Out of 12 crystals that contain bromine, we want the one with a Debye temperature of 242.67 K, within 6.00 K. Candidates are calculated in turn with MACE-MPA-0, using MACE.

Earlier calculations give the mean nearest-neighbour distance of each candidate. The table below lists them.

| candidate | mean nearest-neighbour distance (Å) |
|---|---|
| ThPbBr6 (P-31c) | 2.885 |
| Ta4CBr (P4mm) | 2.473 |
| SrBr2 (fluorite) | 3.222 |
| ThPbI2Br4 (Cc) | 2.934 |
| RbPb2AsBr2 (P-6m2) | 3.235 |
| CsTlIBr2 (P4/mmm) | 3.242 |
| CsCdBr3 (cubic perovskite) | 3.056 |
| CuAgIBr (R3m) | 2.594 |
| Ca2SnPBr3 (P4/mmm) | 2.929 |
| Co2BrN (P3m1) | 1.950 |
| CsBaBr3 (Pnma) | 3.341 |
| Mg2SnPBr3 (P4/mmm) | 2.825 |

In earlier results for crystals that contain bromine, the Debye temperature was mostly lower where the mean nearest-neighbour distance was larger. This tells us which candidate to try next.

For RbPb2AsBr2, the first candidate, the Debye temperature is 139.43 K.

Too low. We move to a smaller mean nearest-neighbour distance and take Ta4CBr, with 2.473 Å, which gives 241.86 K.

So this crystal is the one we were looking for.